## The strain along [100] under uniaxial stress at which Ta5NbV2C8 (P2/m) reaches a chosen volume per atom

The question is which strain along [100] under uniaxial stress gives Ta5NbV2C8 (P2/m) a volume per atom of 10.820 Å³, to within 0.004 Å³, and it is answered by PBE calculations in VASP. Calculations are available only at 0, +0.5, +1 and +1.5 %, so the answer has to be chosen from among these settings.

At 0 %, the first run gives a value of 10.757 Å³. We know that stretching a crystal usually gives it more volume. With the value so far too low, this tells us to continue with +0.5 %, and that run yields 10.786 Å³. Drawing a straight line through the last two results, we expect the target near +1.09 %. We therefore run at +1 %, the closest available setting, and obtain 10.818 Å³. This is within the tolerance, so the search ends here after three runs.